The density of states near the Fermi level of crystals that contain phosphorus: a search for a set value

The task is to find a crystal with a density of states near the Fermi level of 0.33 states/eV per atom, within 0.02 states/eV per atom. There are 14 crystals that contain phosphorus to choose from. We calculate them one by one with LDA in SIESTA 5.4.2. The crystal structures were relaxed beforehand with PBE+D3(BJ).

The known values of the mean atomic mass are these:

```json
[
  {"candidate": "WP2", "structure": "I4/mmm", "mean atomic mass (u)": 81.93},
  {"candidate": "NbAlP2I2", "structure": "P2/m", "mean atomic mass (u)": 72.61},
  {"candidate": "ScGa2AsP2", "structure": "P-6m2", "mean atomic mass (u)": 53.55},
  {"candidate": "AlB3PN3", "structure": "Pmm2", "mean atomic mass (u)": 16.55},
  {"candidate": "GaB3P2N2", "structure": "P3m1", "mean atomic mass (u)": 24.01},
  {"candidate": "MoPI", "structure": "P6_3mc", "mean atomic mass (u)": 84.61},
  {"candidate": "AlB3P2N2", "structure": "P3m1", "mean atomic mass (u)": 18.67},
  {"candidate": "ReMoP2Br2", "structure": "P-6m2", "mean atomic mass (u)": 83.99},
  {"candidate": "VPSe4", "structure": "P-6m2", "mean atomic mass (u)": 66.30},
  {"candidate": "TaPC2", "structure": "P3m1", "mean atomic mass (u)": 58.99},
  {"candidate": "TaMoP2Cl2", "structure": "P-6m2", "mean atomic mass (u)": 68.29},
  {"candidate": "Cu2SnP2Cl2", "structure": "Fmm2", "mean atomic mass (u)": 54.09},
  {"candidate": "InBPN", "structure": "P3m1", "mean atomic mass (u)": 42.65},
  {"candidate": "Al2PN", "structure": "P3m1", "mean atomic mass (u)": 24.74}
]
```

Earlier results for crystals that contain phosphorus show a pattern. Those with a higher mean atomic mass mostly have a higher density of states near the Fermi level. We use this to choose the next candidate.

We start with ScGa2AsP2. The result is 0.15 states/eV per atom. The value is below the target. Next comes WP2, whose mean atomic mass is higher at 81.93 u. The result is 0.55 states/eV per atom. The straight line through the last two results reaches the target at a mean atomic mass of about 66.32 u, and VPSe4 (66.30 u) is closest among those left. It gives 0.47 states/eV per atom. This lies above the target. So we move to a lower mean atomic mass. Cu2SnP2Cl2 has 54.09 u and gives 0.32 states/eV per atom. It is within the tolerance, so the search ends with this crystal.